**Screening crystals of space group P-3m1 by elastic constant C12**

One at a time, 12 crystals of space group P-3m1 are calculated with SevenNet-0 in SevenNet until one has an elastic constant C12 of 126 GPa, within 5 GPa. Earlier calculations give the volume per atom of each candidate, as listed below.

| candidate | volume per atom (Å³) |
|---|---|
| Na5LiF6 | 12.15 |
| LaLu2BiO6 | 16.10 |
| Mg2Au3 | 20.49 |
| Ti4Cr2CN | 12.49 |
| Au5PdSn6 | 23.38 |
| ZrHfW2N4 | 10.82 |
| K2CoNiO4 | 12.42 |
| GaInCu2O4 | 12.79 |
| TaNb2P3 | 16.28 |
| Co2NiSn6 | 20.39 |
| AlGaCu2Se4 | 23.10 |
| CuAu5Sn6 | 23.06 |

In earlier results for crystals of space group P-3m1, the elastic constant C12 was mostly lower where the volume per atom was larger. This rule, limited to crystals of space group P-3m1, informs the selection. The first candidate is K2CoNiO4, with an elastic constant C12 of 160 GPa. Too high. The next candidate should have a larger volume per atom, so LaLu2BiO6 (16.10 Å³) is tried. It gives 125 GPa. That result meets the target of 126 GPa, and the search stops after two runs.